# Screening crystals of space group P-4m2 for heat capacity at 300 K

Calculations with PET-OMAD-S in UPET 0.3.1 determine the heat capacity at 300 K of 9 crystals of space group P-4m2, one at a time, until one comes to 19.3 J/(K·mol of atoms), within 0.2 J/(K·mol of atoms).

The table lists the mean nearest-neighbour distance of each candidate from earlier calculations.

```
candidate   mean nearest-neighbour distance (Å)
AlBAs2                                     2.22
InBAs2                                     2.27
Si7C                                       2.21
GaIn3N4                                    2.09
GaBAs2                                     2.21
Nb2Fe2SbAs                                 2.49
LuYPt2Sb2                                  2.81
Mg2Cu2SnSb                                 2.66
Si3Sn                                      2.43
```

Earlier results for crystals of space group P-4m2 show that those with a larger mean nearest-neighbour distance mostly have a higher heat capacity at 300 K. This trend guided the choice of candidates. LuYPt2Sb2 comes first and gives a heat capacity at 300 K of 24.4 J/(K·mol of atoms). With the value too high, the next candidate is Si7C, with a smaller mean nearest-neighbour distance (2.21 Å). It yields 19.2 J/(K·mol of atoms). This crystal satisfies the target, and no further candidates are needed.